This search looked among 9 crystals of three elements for one with a static permittivity of 29.57, within 1.00. Candidates were calculated one after another using PW91 in VASP 6.6.1.

The band gap of each candidate was known from earlier calculations and is listed below.

| candidate | structure | band gap (eV) |
|---|---|---|
| MgGeN2 | R-3m | 2.250 |
| ScAl3N4 | Pm-3m | 2.104 |
| LaScO3 | P3m1 | 3.474 |
| Sr2OsH6 | Fm-3m | 2.393 |
| ZrPtGe | half-Heusler | 1.186 |
| Ca2OsH6 | Fm-3m | 2.665 |
| Na3LiBr4 | P-43m | 4.294 |
| Na3LiI4 | P-43m | 3.869 |
| TiNiGe | half-Heusler | 0.615 |

Earlier results for crystals of three elements showed that those with a larger band gap mostly had a lower static permittivity. This guided the choice of candidates.

The search started from Na3LiI4, which gave 4.58. Being too low, this pointed to a crystal with a smaller band gap. The choice was ZrPtGe, with 1.186 eV, and it gave 21.57. Since the value was too low, TiNiGe was calculated next, as its band gap of 0.615 eV was smaller. The result was 29.08. The search ended here, since this crystal was the one being looked for.